### Tuning the pressure of SnO2 (rutile) by uniaxial strain along z

The aim here is to find the uniaxial strain along z at which the pressure of SnO2 (rutile) reaches 2.44 GPa, within 0.30 GPa. The calculations use PBE in the unnamed plane-wave code. Calculations were possible only at -3, -2.4, -1.8, -1.2 and −0.6 %.

We start at −2.4 %, which gives 5.44 GPa.

The value so far is too high. Since stretching a crystal lowers the pressure in it, the next setting should lie on the side that corrects this, so we try −1.2 %, which gives 2.62 GPa.

That is close enough to the target of 2.44 GPa, and the search stops after two runs.